### Screening of crystals that contain sulfur for a given effective electron mass

Calculations with RPBE+D3 in VASP were used to find which of 8 crystals that contain sulfur has an effective electron mass of 0.232 mₑ, within 0.020 mₑ. We calculated one candidate at a time. The following table reports, for each candidate, the band gap obtained in earlier calculations.

| candidate | structure | band gap (eV) |
|---|---|---|
| Bi2TeSeS | Pm | 0.585 |
| MgZn2CdS4 | Pm | 2.102 |
| Ag3Bi2SbS6 | P-3m1 | 0.296 |
| Al4SeS3 | P-6m2 | 1.383 |
| In2SeS | Pmn2_1 | 0.988 |
| AlGaIn2S6 | P-6m2 | 0.315 |
| Bi2SeS2 | P2/m | 0.553 |
| Al4SeS3 | P-3m1 | 1.384 |

For crystals that contain sulfur, earlier results indicate that the effective electron mass is mostly larger where the band gap is larger. The choice of candidates follows this trend.

1. Al4SeS3 (P-6m2) was calculated first and gave an effective electron mass of 0.551 mₑ.
2. The value was too high. The next candidate, Ag3Bi2SbS6, has a smaller band gap of 0.296 eV, and it gave 0.240 mₑ.

It is therefore the crystal that was looked for. The search required two runs.